We wanted to find the biaxial strain in the (001) plane at which Zn2TeSe (Pm) had a density of 5.79 g/cm³, give or take 0.01 g/cm³. For that we ran PBEsol in GPAW. Only the settings -2.25, -1.5, -0.75 and 0 % are admissible for the calculations.

We started at 0 % and got 5.62 g/cm³. Since stretching a crystal usually lowers its density, and our value was too low, we went to −0.75 % next. It came out at 5.68 g/cm³.

The linear estimate from the last two runs put the target at about −2.13 %, so we went to −2.25 %, the nearest available setting. That gave 5.79 g/cm³. This was close enough to 5.79 g/cm³, so no further runs were needed.